The pressure at which ZnCdSeS (P3m1) reaches the wanted volume per atom

For ZnCdSeS (P3m1), we want a volume per atom of 21.8 Å³ (within 0.1 Å³) and ask which pressure gives it. Calculations with MACE-MPA-0+D3(BJ) in MACE 0.3.16 were used to find out. Our choice was restricted to the settings we could actually run, which were 0, 2, 4 and 6 GPa.

The first run, at 2 GPa, gives 23.0 Å³.

Our current value is too high. From physics we expect that pressure lowers the volume per atom. Following that, we chose 6 GPa, and it gave 21.8 Å³.

This is close enough to 21.8 Å³, and we are done after two runs.